## Which biaxial strain in the (001) plane gives Ni2PdRuGe4 (Pm) the wanted density

This search looks for the biaxial strain in the (001) plane at which the density of Ni2PdRuGe4 (Pm) comes to 9.06 g/cm³, within 0.01 g/cm³, using PBEsol in VASP. Only the settings -2.25, -1.5, -0.75 and 0 % are available for runs.

Starting at 0 %, the calculation gives 9.00 g/cm³. The value so far is too low. Since stretching a crystal usually lowers its density, the search moves to -1.5 %, which gives 9.12 g/cm³. A straight line through the last two runs reaches the target at about -0.75 %. The nearest available setting is -0.75 %, which gives 9.06 g/cm³. This lies within the tolerance of the target, so the search ends here.